Here we have 9 crystals with the Heusler structure that contain tin, and we want the one whose Grüneisen parameter is 2.14, give or take 0.03. The Grüneisen parameter of each candidate gets calculated with PBEsol in VASP, one after the other.

Earlier calculations have the Debye temperature for all the candidates, listed below.

```
candidate  elastic Debye temperature (K)
TiFe2Sn                              512
YCu2Sn                               285
HfNi2Sn                              298
ScNi2Sn                              367
LuPd2Sn                              212
MgNi2Sn                              365
ZrNi2Sn                              329
LuNi2Sn                              280
LuRu2Sn                              323
```

So for crystals with the Heusler structure that contain tin, earlier results say the Debye temperature and the Grüneisen parameter mostly move in opposite directions. A higher Debye temperature tends to mean a smaller Grüneisen parameter, and we pick on that basis.

Starting with TiFe2Sn, we get a Grüneisen parameter of 1.79.

Below the target. Next is MgNi2Sn, whose Debye temperature is lower at 365 K, giving 2.15.

Here we have it: this crystal is the one we wanted.